**Lattice parameter c of AlGaIn2N4 (P3m1) as a function of pressure**

This section describes a search for the pressure that brings the lattice parameter c of AlGaIn2N4 (P3m1) to 10.995 Å, within a tolerance of 0.010 Å. All runs used PBE in VASP. The setting can take only the values 0, 3, 6, 9 and 12 GPa, and no other values were available for the calculations.

We started at 0 GPa, which gives 11.063 Å.

At this point the value is too high. It is known that pressure usually shortens the lattice parameters. Following this, we chose 6 GPa, which gives 10.946 Å.

Fitting a straight line to the last two points gives an estimate of about 3.5 GPa. The next run is at the nearest available setting, 3 GPa, and gives 11.001 Å.

This is within the tolerance of the target, and the search ends here.